The aim of this experiment is to find the biaxial strain in the (100) plane at which AlGaAsP (Pmm2) has a mean nearest-neighbour distance of 2.408 Å, with a tolerance of 0.001 Å. The runs use PBEsol in Quantum ESPRESSO. The possible settings for a run are limited to 0, +0.75, +1.5 and +2.25 %, so the answer has to be found among these values.

We begin at +2.25 %, which yields 2.414 Å. Because stretching a crystal usually moves its atoms apart, a result that is too high tells us which side to search next. The protocol takes +0.75 % and obtains 2.400 Å. From the last two results a linear estimate of +1.61 % follows. The nearest available setting to this is +1.5 %, which gives 2.407 Å. That is within the tolerance, and no further run is needed.